**Matching a set formation energy within a group of crystals that contain scandium**

Search over 12 crystals that contain scandium for a formation energy of −0.3256 eV/atom within 0.0800 eV/atom. Method: PBEsol in VASP, one candidate per run. Earlier calculations give the mean nearest-neighbour distance of each candidate:

```
candidate         structure  mean nearest-neighbour distance (Å)
ScNbSiGeO8            I-4m2                               1.7511
YSc4GaN6               P2/m                               2.2196
Sc2TaNbFe2Ru2          P4mm                               2.6481
Sc2AlGaN4            P4/mmm                               2.1368
YSc2AlO6                 Cm                               1.9788
ScAs            zinc blende                               2.6186
Sc4Al3GaIn2N10           Cm                               2.1504
Sc2AsSe                R-3m                               2.6868
ScInO2             P6_3/mmc                               2.1426
ScAl2In3N6               C2                               2.1401
Sc3InN4                R-3m                               2.2462
ScAlBi2O6             P-6m2                               2.0453
```

Earlier results for crystals that contain scandium show that those with a larger mean nearest-neighbour distance mostly have a higher formation energy. This guides the choice.

First: ScInO2, giving −2.5421 eV/atom. Too low, hence Sc2TaNbFe2Ru2, with mean nearest-neighbour distance 2.6481 Å, which is larger. It gives −0.3766 eV/atom. This matches −0.3256 eV/atom within the tolerance, so this crystal is the one looked for.